**Screening sheets that contain tin for a specified band gap**

Target: a band gap of 1.13 eV ± 0.10 eV. Candidates: 14 sheets that contain tin. Method: r2SCAN+rVV10, VASP, one candidate per run. Earlier calculations give the following values of mean nearest-neighbour distance for the candidates.

```
candidate	form	mean nearest-neighbour distance (Å)
Sn2SeS3	2 layers	2.59
SnSb2Te4	2 layers	3.06
SnS2	4 layers	2.57
ReSnS4	single layer	2.29
SnSe	2 layers	2.72
SnO2	single layer	2.09
MgSnP2S6	2 layers	2.18
GeSnSb4Te8	2 layers	3.00
Ge5Sn3Se4S4	single layer	2.50
ZrSnSe4	4 layers	2.69
HfSnO3	single layer	2.09
TiSn2Se2S4	2 layers	2.53
Sn2SeS	4 layers	2.66
SnPS3	3 layers	2.20
```

For sheets that contain tin, previous results show that the band gap is mostly smaller where the mean nearest-neighbour distance is larger. The next candidate is chosen with this in mind.

The first candidate is MgSnP2S6, and its band gap comes out at 1.98 eV. The result exceeds the target. The next candidate therefore has a larger mean nearest-neighbour distance: Ge5Sn3Se4S4 (2.50 Å), which gives 1.03 eV. The result matches the target of 1.13 eV, so this crystal is the one looked for, found after two runs.